Using r2SCAN in VASP, we look for a crystal with an electron affinity of 3.882 eV, within 0.040 eV, among 12 films with (11-20) faces. The candidates are calculated one by one. For the geometry, we used structures that had already been relaxed with PBEsol. We start from the band gap of each candidate, which earlier calculations provide. The values are collected below.

```
candidate        crystal structure             film  band gap (eV)
InBSbN(11-20)                 P3m1            3.6 Å          1.003
Cd2PCl(11-20)                  R3m            8.6 Å          1.340
AlGaSbAs(11-20)               P3m1            8.4 Å          1.422
GeSnTeS(11-20)                 R3m            6.2 Å          0.458
Si2GeSn(11-20)                P3m1  8.1 Å, H-capped          1.608
AlSb(11-20)               wurtzite           10.9 Å          1.367
SiGeSn2(11-20)                 R3m  6.4 Å, H-capped          1.350
Pb5TeSe4(11-20)               R-3m            8.7 Å          1.246
Ge3C(11-20)                   P3m1            7.2 Å          0.181
KScO2(11-20)                  R-3m            9.6 Å          3.216
CdO(11-20)                wurtzite            7.2 Å          1.017
SiSn(11-20)                   P3m1  8.5 Å, H-capped          1.436
```

Earlier results tell us something useful here: among films with (11-20) faces, the electron affinity is mostly smaller when the band gap is larger. The choice of candidates follows this trend.

Starting with SiSn(11-20), we get an electron affinity of 3.315 eV. Too low. Next is CdO(11-20), whose band gap is smaller, at 1.017 eV. Its result is 5.118 eV. The last two results, joined by a straight line, point to a band gap of about 1.304 eV. Among those left, Cd2PCl(11-20) is closest at 1.340 eV. It gives 4.194 eV. A linear estimate gives a band gap of about 1.449 eV for the target. The nearest remaining candidate is AlGaSbAs(11-20) (1.422 eV), which gives 3.871 eV. This lies within the tolerance of the target, so we have found our crystal.